At what biaxial strain in the (001) plane does the volume per atom of Ge4SnSe5 (Cm) reach 22.28 Å³, within 0.03 Å³? Calculations with PBEsol in GPAW answer this. No setting other than -3, -2, -1 and 0 % is open for a run.

The first run, at 0 %, gives 22.82 Å³. The last result was too high. The choice of the next setting follows from the fact that stretching a crystal usually gives it more volume. That setting is -2 %. It yields 22.44 Å³. A linear estimate from the last two runs puts the target near -2.8 %. The run is made at -3 %, the closest available setting. The result is 22.29 Å³. This lies close enough to the target of 22.28 Å³. The search stops after three runs.

The complete set of runs is tabulated here in sequence.

| strain (%) | volume per atom (Å³) |
|---|---|
| 0 | 22.82 |
| -2 | 22.44 |
| -3 | 22.29 |